The task is to find, among 14 crystals that contain carbon, one with an elastic constant C44 of 106 GPa, within 6 GPa. Candidates are calculated one by one with PBEsol in the unnamed plane-wave code. Earlier calculations give the formation energy of each candidate:

| candidate | formation energy (eV/atom) |
|---|---|
| Hf2CrCN2 (P3m1) | −1.195 |
| Hf2TaC3 (I4/mmm) | −0.921 |
| Ta3NbC4 (I4/mmm) | −0.673 |
| Nb2Si2CN (P4mm) | −0.358 |
| In4C3 (R-3m) | 0.975 |
| ZrHf2CN2 (P3m1) | −1.625 |
| LiIn2TlC2 (P-6m2) | 0.376 |
| TaWC (R3m) | −0.285 |
| Ta4NbC5 (P-6m2) | −0.247 |
| Si4PbC5 (I-4m2) | 0.179 |
| TaNbMoC2 (R3m) | −0.499 |
| Nb3Mo3C2N4 (P-3m1) | −0.535 |
| HfTaC2 (P4/mmm) | −0.864 |
| HfTiPC (P4/mmm) | −0.711 |

Among crystals that contain carbon, earlier results link the two properties. When the formation energy is higher, the elastic constant C44 is mostly lower. The choice follows this.

ZrHf2CN2 is calculated first. It gives 204 GPa.

Too high. Next comes a crystal with a higher formation energy, HfTiPC (−0.711 eV/atom). Result: 89 GPa.

A straight line through the last two results puts the target at a formation energy of about −0.846 eV/atom. Of the candidates left, HfTaC2 comes nearest, at −0.864 eV/atom. It gives 190 GPa.

After three runs, no crystal was found. The wanted crystal should have a formation energy from −0.864 eV/atom to −0.711 eV/atom. This follows from the results and from the rule that guided the search. None of the remaining candidates falls in that window. The nearest value came from HfTiPC: 89 GPa.